Which of 9 crystals of space group Imm2 has an effective hole mass of 0.5 mₑ, within 0.1 mₑ? The effective hole mass is calculated for one candidate at a time, with r2SCAN in VASP 6.6.1. Earlier calculations give the band gap of each candidate. The table lists them.

```
candidate    band gap (eV)
Ti2SiSnO8             2.08
Sc2GeTe2Se2           0.64
Y2ScAlInN5            1.29
AlGaTeS2              2.35
B3SbAs2               0.98
Cd5TeSe3S             0.90
Mg4ZnSe2S3            3.15
Si3Ge5Sn2             0.48
Al2GaSbP2             1.08
```

A rule from earlier results applies to crystals of space group Imm2. Those with a larger band gap mostly have a larger effective hole mass. So the band gap guides the choice.

For AlGaTeS2, the first candidate, the calculation gives 1.7 mₑ. That is too high. So a crystal with a smaller band gap comes next: Sc2GeTe2Se2, whose band gap is 0.64 eV. It gives 0.5 mₑ. It meets the tolerance. This crystal is the answer, found after two runs.